We want the strain along [001] under uniaxial stress at which ZnAl2O4 (spinel) has an isotopically pure lattice thermal conductivity at 300 K of 27.39 W/(m K), give or take 0.10 W/(m K). The runs below use PBEsol in Quantum ESPRESSO 7.5. You can't pick an arbitrary value here. Runs are possible only at 0, +0.8, +1.6 and +2.4 %.

Starting at +2.4 %, the run gives 26.38 W/(m K).

The first run already used the setting at the end of the range, and the value came out too low. That leaves only the settings on one side to try, so the next run was +0.8 %. It gave 28.40 W/(m K).

From the last two results, a straight line hits the target at roughly +1.60 %. The nearest setting, +1.6 %, gives 27.40 W/(m K).

That meets the target within the tolerance, and the search ends here.